At which thickness of a film with (010) faces does the ionisation energy of Ga3AlAs4 (Cm) come to 5.224 eV, within 0.010 eV? This is determined with PBE+D3(BJ) in SIESTA. Structural relaxation was carried out beforehand with PBE. The accessible settings are limited to 4.1, 6.1, 8.2 and 10.2 Å.

We start at 8.2 Å, which gives 4.977 eV. The value is too low. Since a single run gives no direction, a second run follows at 6.1 Å, giving 5.014 eV. The result moved toward the target without reaching it, so we continue to 4.1 Å, which gives 5.221 eV. The target of 5.224 eV is thus met within tolerance, after three runs.

The following table collects all runs from the preceding description, in the order in which they were made.

```
thickness (Å)  ionisation energy (eV)
8.2                             4.977
6.1                             5.014
4.1                             5.221
```